The electron affinity of films with (11-20) faces that contain tin and a search for a chosen value

I tried to identify which of 13 films with (11-20) faces that contain tin has an electron affinity matching 3.45 eV within 0.04 eV. For this I ran PBE calculations in GPAW 26.7.0, one candidate at a time. From earlier calculations, I already knew the band gap of each candidate. These values are listed here:

<table>
<tr><th>candidate</th><th>crystal structure</th><th>film</th><th>band gap (eV)</th></tr>
<tr><td>SnPbTeSe(11-20)</td><td>R3m</td><td>4.5 Å</td><td>1.1</td></tr>
<tr><td>SnPbSe2(11-20)</td><td>R-3m</td><td>4.3 Å</td><td>1.3</td></tr>
<tr><td>ZnSnN2(11-20)</td><td>R3m</td><td>3.4 Å</td><td>1.1</td></tr>
<tr><td>BaSnF6(11-20)</td><td>R-3</td><td>7.6 Å</td><td>5.3</td></tr>
<tr><td>CdSnBiP(11-20)</td><td>R3m</td><td>8.9 Å</td><td>0.5</td></tr>
<tr><td>Si3Ge2Sn(11-20)</td><td>P3m1</td><td>8.1 Å, H-capped</td><td>1.2</td></tr>
<tr><td>Si3GeSnC3(11-20)</td><td>P3m1</td><td>8.5 Å</td><td>0.2</td></tr>
<tr><td>Li2MgGe2Sn(11-20)</td><td>R3m</td><td>4.5 Å</td><td>0.4</td></tr>
<tr><td>Si2GeSn(11-20)</td><td>P3m1</td><td>6.1 Å, H-capped</td><td>1.8</td></tr>
<tr><td>SiSn(11-20)</td><td>P3m1</td><td>6.4 Å, H-capped</td><td>1.3</td></tr>
<tr><td>SnPbTe2(11-20)</td><td>R-3m</td><td>9.2 Å</td><td>0.7</td></tr>
<tr><td>Ge5Sn(11-20)</td><td>P3m1</td><td>4.2 Å, H-capped</td><td>1.6</td></tr>
<tr><td>Si2Ge3Sn(11-20)</td><td>P3m1</td><td>6.1 Å, H-capped</td><td>1.4</td></tr>
</table>

My choice was guided by a trend in earlier results for films with (11-20) faces that contain tin: those with a larger band gap mostly have a smaller electron affinity.

I began the search with CdSnBiP(11-20) and obtained 4.21 eV.

Because the result was too high, I looked for a larger band gap and chose Ge5Sn(11-20) at 1.6 eV. I got 3.36 eV.

From a linear estimate based on the last two results, the target should lie near a band gap of 1.5 eV. The closest remaining candidate was Si2Ge3Sn(11-20), at 1.4 eV, which gave 3.38 eV.

Since the result was below the target, I moved to a smaller band gap and tried Si3Ge2Sn(11-20) (1.2 eV), which gave 3.43 eV.

This crystal matches the target of 3.45 eV within the tolerance, which ended my search.